The target is a band gap of 1.23 eV with a tolerance of 0.06 eV, among 8 crystals that contain yttrium. Calculations use optB88-vdW in VASP, one candidate at a time. The calculations start from structures that had already been relaxed with PBE+D3(BJ).

The mean atomic mass of each candidate is already known:

| candidate | structure | mean atomic mass (u) |
|---|---|---|
| YVTe2Se2 | P-6m2 | 92.17 |
| YTaBr7Cl | P1 | 86.46 |
| Y4TeSeO4 | C2/m | 62.62 |
| YCuCl4 | P2/m | 49.04 |
| Y2SeS2 | P-3m1 | 64.18 |
| LaYTe6 | Amm2 | 124.18 |
| YZrCl2 | R3m | 62.76 |
| YTaTe2Se2 | P-6m2 | 113.83 |

Among crystals that contain yttrium, a higher mean atomic mass has mostly gone with a smaller band gap in earlier results, and the search uses this.

For YZrCl2, the first candidate, the calculated band gap is 0.00 eV.

To raise the value, the next choice has a lower mean atomic mass: YCuCl4, with 49.04 u, giving 1.26 eV.

This crystal is the one that was looked for, so the search ends after two runs.